Which of 15 crystals of two elements has a Drude plasma energy of 9.386 eV within 0.200 eV? Candidates calculated in turn with rev-vdW-DF2 using VASP.

Known values of Fermi velocity from previous calculations, per candidate:

| candidate | structure | mean Fermi velocity (×10⁵ m/s) |
|---|---|---|
| CoTe2 | CdI2 type | 5.777 |
| AlRu | CsCl type | 5.475 |
| RhTe2 | CdI2 type | 6.273 |
| ZnAu | CsCl type | 14.597 |
| PdS2 | CdI2 type | 4.390 |
| Al2Au | antifluorite | 10.876 |
| ReO3 | ReO3 type | 8.292 |
| HfTe2 | CdI2 type | 4.637 |
| NbS2 | R-3m | 4.374 |
| TaC | rock salt | 9.451 |
| InRh | CsCl type | 3.789 |
| Al2Pt | antifluorite | 9.884 |
| TiN | rock salt | 6.997 |
| FeSe | zinc blende | 4.057 |
| LaS | rock salt | 6.826 |

Earlier results for crystals of two elements show that a higher Fermi velocity mostly goes with a higher Drude plasma energy. This guides the choice of candidates here. Start with NbS2: 4.279 eV. Below target, so higher Fermi velocity next: Al2Au, Fermi velocity 10.876 ×10⁵ m/s, gives 7.588 eV. Linear estimate: Fermi velocity about 14.409 ×10⁵ m/s. Closest remaining candidate ZnAu (14.597 ×10⁵ m/s): 9.419 eV. This crystal fits. No further candidates checked.